The task is to determine the share of Zr replaced by Nb that brings the mean nearest-neighbour distance of ZrN (rock salt) to 2.26 Å within 0.01 Å. All runs use HSE06 in the unnamed code. The set of permitted settings is 0, 25, 50, 75 and 100 %. Runs outside this set are not possible.

The first run, at 75 %, gives 2.21 Å. Too low. To establish the direction, the next run is at 50 %, which gives 2.23 Å. The result moved toward the target but did not reach it, so the search continues to 25 %, which gives 2.26 Å. The result meets the target of 2.26 Å within tolerance. The search ends after three runs.

The table below lists every run described above, in order of execution.

| share replaced (%) | mean nearest-neighbour distance (Å) |
|---|---|
| 75 | 2.21 |
| 50 | 2.23 |
| 25 | 2.26 |